Identifying a crystal with a prescribed Young's modulus among crystals of two elements

Among 10 crystals of two elements, one with a Young's modulus of 121.40 GPa within 10.00 GPa is sought. Candidates are calculated one after the other with revPBE+D3(BJ) using CP2K. The volume per atom of each candidate is known from earlier calculations and is listed in the following table.

| candidate | structure | volume per atom (Å³) |
|---|---|---|
| AlN | wurtzite | 10.17 |
| BN | wurtzite | 5.82 |
| ZnO | wurtzite | 12.18 |
| AlSb | wurtzite | 28.47 |
| SiO2 | I4_1/amd | 8.58 |
| InTe | P6_3/mmc | 34.92 |
| CdS | zinc blende | 24.97 |
| AgSe3 | Im-3m | 20.30 |
| Ag3Au | Cu3Au type | 16.45 |
| Bi2Se3 | R-3m | 27.42 |

Among crystals of two elements, a larger volume per atom has generally been found to accompany a lower Young's modulus in earlier results. The selection of candidates is guided accordingly. The search begins with SiO2, for which the calculation gives 387.92 GPa. To lower the result, a candidate with a larger volume per atom is selected, namely Ag3Au (16.45 Å³). It yields 117.50 GPa. This crystal is therefore the one that was sought, and the search ends after two runs.